# A target defect formation energy among point defects in crystals that contain hydrogen

Among 11 point defects in crystals that contain hydrogen, we look for one with a defect formation energy of 0.5 eV ± 0.1 eV. Candidates are calculated one by one with PET-OMat-S+D3(BJ) in UPET.

Each candidate's maximum shift of a host atom is already available from earlier calculations, as shown here.

| candidate | crystal structure | defect | max. shift of a host atom (Å) |
|---|---|---|---|
| LiH2BrO | Cmcm | Li vacancy (2-fold site), cell of 39 atoms | 0.20 |
| KLaZnH6 | P3m1 | H vacancy (site 2 of 2), cell of 53 atoms | 0.22 |
| LiH2N | I-4 | H interstitial, cell of 65 atoms | 0.63 |
| LiH3CS3 | Pna2_1 | H vacancy (site 3 of 3), cell of 63 atoms | 1.04 |
| CsCaH3 | cubic perovskite | Li interstitial, cell of 41 atoms | 0.38 |
| Mg3H4Se5 | P-3m1 | H interstitial, cell of 37 atoms | 2.77 |
| AlH3 | Fd-3m | H vacancy, cell of 63 atoms | 0.25 |
| Sr2FeH6 | Fm-3m | H vacancy, cell of 35 atoms | 0.06 |
| SrLiTiH6 | F-43m | Li vacancy, cell of 35 atoms | 0.16 |
| LuHS | P4/nmm | H vacancy, cell of 23 atoms | 0.07 |
| ScHF2 | P4/mmm | Cu interstitial, cell of 33 atoms | 0.61 |

In earlier results on point defects in crystals that contain hydrogen, the defect formation energy was mostly lower for those with a larger maximum shift of a host atom. This trend guides the choice.

The first candidate is the H vacancy in LiH3CS3, with a defect formation energy of 1.1 eV. The result lies above the target. A crystal with a larger maximum shift of a host atom comes next, the H interstitial in Mg3H4Se5 (2.77 Å), and gives 0.4 eV. This is the crystal the search was looking for. It took two runs.